Pressure as a handle on the lattice parameter a of Cu3AgO2 (R-3m)

The goal is to find the pressure at which the lattice parameter a for Cu3AgO2 (R-3m) comes to 5.4250 Å, within 0.0200 Å. I ran PBEsol calculations in GPAW at several settings. The calculations can only be done at 0, 4, 8 and 16 GPa. Any answer has to come from that set.

I started at 8 GPa and got 5.3915 Å. As the value is too low and pressure usually shortens the lattice parameters, the search shifts to 0 GPa. That run gave 5.5874 Å.

The target lies between the results at 0 GPa and 8 GPa, so the next run is at 4 GPa, in between. It gives 5.4813 Å. So the search ends without a match. The results for 4 GPa and 8 GPa bracket 5.4250 Å, but both are outside the tolerance. The nearest is 8 GPa at 5.3915 Å, and a linear interpolation suggests the target would be reached at about 6.5 GPa.